Problem: find the strain along [110] under uniaxial stress for which the transverse strain of CdSe (zinc blende) is 0.506 %, within 0.100 %. Method: calculations with HSE06, carried out in the unnamed code. Keep in mind that the crystal can be computed at -3, -1.5, +1.5 and +3 % only.

The search begins with a run at −3 %, which gives 1.015 %. It is known that a crystal that is stretched in one direction usually shrinks across it. Since the value so far is too high, this points the search toward −1.5 %, and that setting gives 0.512 %. This is within the tolerance of the target, so the search ends here.